At which biaxial strain in the (001) plane does the effective hole mass of ZrHfO4 (Pc) come to 1.73 mₑ, within 0.02 mₑ? This is determined below with r2SCAN in VASP. The settings considered here are restricted to -1.6, -0.8, 0, +0.8 and +1.6 %.

Starting at +1.6 %, the calculation gives 1.65 mₑ. The first calculation used the setting at one end of the range and gave a value below the target. The search was accordingly restricted to the remaining side, where 0 % yielded 1.82 mₑ.

From a straight line through the two most recent results, the target is expected at about +0.85 %. The run is made at +0.8 %, the nearest available setting, and gives 1.74 mₑ. The result is therefore sufficiently close to the target of 1.73 mₑ, and no further runs were needed.

For reference, the runs discussed above are collected in the table below in the sequence in which they were carried out.

| strain (%) | hole mass (mₑ) |
|---|---|
| 1.6 | 1.65 |
| 0 | 1.82 |
| 0.8 | 1.74 |